## Finding a crystal with a target bulk modulus among crystals with the rock-salt structure that contain tellurium

We screen 10 crystals with the rock-salt structure that contain tellurium for a bulk modulus of 51.04 GPa, allowing 1.00 GPa, with sequential r2SCAN calculations in VASP.

The following table collects the formation energy of each candidate as obtained in earlier calculations.

```
candidate  formation energy (eV/atom)
HgTe                          -0.0496
BeTe                           0.1240
EuTe                          -1.9851
MgTe                          -0.9830
SrTe                          -2.0418
PdTe                          -0.2947
YTe                           -1.5335
CdTe                          -0.3942
BaTe                          -2.1212
InTe                          -0.3938
```

We select candidates using earlier results for crystals with the rock-salt structure that contain tellurium, in which a higher formation energy mostly accompanies a higher bulk modulus. We start with EuTe and obtain a bulk modulus of 35.94 GPa. Since the result is too low, the next candidate has a higher formation energy. MgTe (-0.9830 eV/atom) gives 50.53 GPa. The value matches the target of 51.04 GPa within the tolerance, so this crystal ends the search after two runs.